Goal: among 16 crystals that contain potassium, find one whose band gap is 1.965 eV, allowing 0.200 eV either way. We run PBE in GPAW for one candidate at a time.

From previous calculations, we already know the formation energy of every candidate. They are listed below.

| candidate | structure | formation energy (eV/atom) |
|---|---|---|
| KAuTe5 | Ibam | -0.262 |
| KNaTaNbO6 | Pmmm | -2.572 |
| K2SiF6 | Fm-3m | -3.109 |
| KTi2BiSe6 | P4/mmm | -0.711 |
| KNa3Au8 | P3m1 | -0.337 |
| Rb3KSeS4 | R3m | -0.686 |
| Cs3KAg2Sb2 | Pm | -0.398 |
| KBiO2 | R-3m | -1.271 |
| KLaTaBiO6 | P4mm | -2.418 |
| KCO2 | Pbam | -1.597 |
| KFeTe2 | C2/c | -0.479 |
| KAgBr3 | R3c | -0.955 |
| K8Ag2Au2BiSb3 | Cm | -0.456 |
| Cs4KF5 | C2/m | -2.631 |
| KNaTaNbO6 | Pmm2 | -2.576 |
| K2MgI4 | I4/mmm | -1.376 |

Among crystals that contain potassium, a higher formation energy has mostly gone together with a smaller band gap in earlier results, which helps guide the choice here.

We start with KLaTaBiO6, which gives 1.729 eV.

Since that falls short, we go for a lower formation energy. KNaTaNbO6 (Pmmm), with a formation energy of -2.572 eV/atom, gives 1.836 eV.

So this crystal matches within the tolerance, and the search stops here.